Search over share of In replaced by Al for a target formation energy of In4SbAsP2 (Pm)

The aim is a formation energy of -0.10 eV/atom for In4SbAsP2 (Pm), within 0.01 eV/atom, and the share of In replaced by Al needed for it is determined by calculation (PET-OMat-S+D3(BJ), UPET). Only the settings 0, 25, 50, 75 and 100 % are available for the runs.

A first run was made at 25 %, giving -0.15 eV/atom. A second run at 0 % was needed, because the value was too low and one run alone gives no direction. It yielded -0.10 eV/atom. This agrees with the target of -0.10 eV/atom within the tolerance. The search is therefore completed, after two runs.